# Required shear strain between [001] and [110] for a target band gap in MgO (rock salt)

This memo tracks a search on MgO (rock salt). The shear strain between [001] and [110] is varied until the band gap is 6.423 eV within 0.009 eV. All runs use HSE06 in the unnamed code. The input structures had already been relaxed using r2SCAN. Results can be obtained only for 0, +1.5, +3 and +4.5 %.

The first run is at 0 %. It gives 6.541 eV. Too high on the first run, which used an end setting. The remaining settings all lie on one side. Next: +1.5 %. Result: 6.484 eV. The last two points, joined by a straight line, hit the target near +3.1 %. Next run: +3 %. Result: 6.421 eV. That meets the target of 6.423 eV within the tolerance. No further runs are needed.